Screening of films that contain bromine for a target ionisation energy

We sought, among 8 films that contain bromine, a crystal with an ionisation energy of 6.900 eV, within 0.100 eV. The ionisation energy was calculated for one candidate at a time with SCAN in VASP 6.6.1. Prior to these calculations, the geometries were optimised with PBEsol.

The band gap of each candidate, as known from earlier calculations, is listed in the table below.

| candidate | crystal structure | film | band gap (eV) |
|---|---|---|---|
| LiBr(001) | rock salt | 10.8 Å | 5.818 |
| CsBr(110) | CsCl type | 9.0 Å | 4.620 |
| Ca2BrN(11-20) | R-3m | 7.3 Å | 1.548 |
| BaBiBrO2(100) | I4mm | 8.1 Å | 2.268 |
| Ca2SbBr(11-20) | P-6m2 | 5.3 Å | 1.812 |
| RbBr(001) | rock salt | 17.0 Å | 4.935 |
| LiAlBr4(100) | Cmmm | 16.8 Å | 1.187 |
| CsVBr3(11-20) | P6_3/mmc | 7.5 Å | 1.738 |

For films that contain bromine, earlier calculations indicate that the ionisation energy is mostly higher where the band gap is larger. This relation informed the order in which candidates were examined.

The first calculation, for Ca2SbBr(11-20), yields an ionisation energy of 4.375 eV. Since the result is too low, a candidate with a larger band gap was selected, namely RbBr(001) (4.935 eV), which gives 6.135 eV. The value lies below the target. The next candidate, LiBr(001), has a larger band gap of 5.818 eV and yields 6.944 eV. This crystal meets the requirement, and no further candidates were examined.